We ask what thickness of a film with (110) faces brings the density of states near the Fermi level of V2CN (P4/mmm) to 0.90 states/eV per atom, allowing a deviation of 0.02 states/eV per atom. The answer is sought through calculations with PBE in Quantum ESPRESSO 7.5. The search is confined to the settings 4.1, 6.2, 8.3 and 10.3 Å, since these are the only ones at which a run can be made.

The first run, at 10.3 Å, gives 0.71 states/eV per atom. Since the first run used a boundary setting and fell short of the target, there was no choice about the direction in which to proceed. The following run, with 6.2 Å, gave 0.89 states/eV per atom. With this value inside the tolerance, the search comes to an end.